**Finding the pressure that gives SiO2 (P6_322) a target lattice parameter c**

To find the pressure at which SiO2 (P6_322) has a lattice parameter c of 8.6152 Å (within 0.0040 Å), I ran a series of PBE calculations in Quantum ESPRESSO. No settings other than 0, 2, 4, 6 and 8 GPa can be used for the runs.

At 0 GPa, the calculation gives 8.6333 Å. At this point the result is too high. It is known that pressure usually shortens the lattice parameters, so the search moves to 4 GPa. This gives 8.5913 Å.

A straight line through the last two runs reaches the target at about 1.7 GPa. The nearest available setting is 2 GPa, which gave 8.6125 Å. This lies within the tolerance, so the search ends here.

The table that follows lists each of the runs described above, in the order in which they were carried out.

```
pressure (GPa),c (Å)
0,8.6333
4,8.5913
2,8.6125
```